## Searching crystals that contain indium for a chosen Young's modulus

The task is to find which of 13 crystals that contain indium comes to a Young's modulus of 147.6 GPa, allowing 4.0 GPa. The candidates are calculated with PET-OMAD-S in UPET, one at a time. The following table shows the formation energy of the candidates, which is known from earlier calculations.

```
candidate            formation energy (eV/atom)
Al2In4SbAs5 (Cm)                         −0.230
AlIn2BSb4 (Cm)                            0.173
Al2In2SbAs2P (Amm2)                      −0.231
AlGaIn6P8 (Pm)                           −0.248
Ga2In3As3P2 (R3m)                        −0.234
Al2In3SbAs4 (Cm)                         −0.229
Ga5InSbAs5 (P3m1)                        −0.240
InB3Sb4 (R3m)                             0.383
GaIn2N3 (I-4m2)                          −0.168
In4Sb2AsP (Cm)                           −0.117
AlInCdSe4 (I-4)                          −0.653
ZrHf6InN8 (Fm-3m)                        −1.604
Al3In3As5P (Cm)                          −0.309
```

For crystals that contain indium, previous calculations suggest that a higher formation energy usually goes together with a smaller value of the Young's modulus. The search made use of this trend.

InB3Sb4 is calculated first, with a result of 53.5 GPa.

The result lies below the target, so GaIn2N3 is tried next, as its formation energy is lower (−0.168 eV/atom). It gives 161.9 GPa.

A straight line through the two latest results points to a formation energy near −0.095 eV/atom. The remaining candidate closest to this is In4Sb2AsP (−0.117 eV/atom). The calculation yields 56.7 GPa.

Since no untried candidate has a formation energy between −0.168 eV/atom and −0.117 eV/atom, which is where the results and the search rule place the wanted crystal, the search ends without a result. GaIn2N3 came closest, with 161.9 GPa.